## Volume per atom of ZnCdTeSe (R3m) as a function of share of Te replaced by S

For ZnCdTeSe (R3m), the share of Te replaced by S is sought that gives a volume per atom of 27.21 Å³, with a tolerance of 0.30 Å³. All runs use Stillinger-Weber in LAMMPS. Only the settings 0, 33.3, 66.7 and 100 % are available for the calculations.

First setting: 0 %. Result: 28.07 Å³. The first run used an end setting of the range and its result was too high, so only settings on one side remain. The next is 66.7 %, which gives 25.04 Å³. On a linear estimate the target lies at about 19 %. Of the settings available, 33.3 % is nearest. It gives 26.52 Å³. The target of 27.21 Å³ falls between the results for 0 % and 33.3 %, which are neighbouring settings, and no available setting lies between them. Both results miss the tolerance. The better of the two is 33.3 %, with 26.52 Å³, and a straight-line estimate puts the target at about 18 %.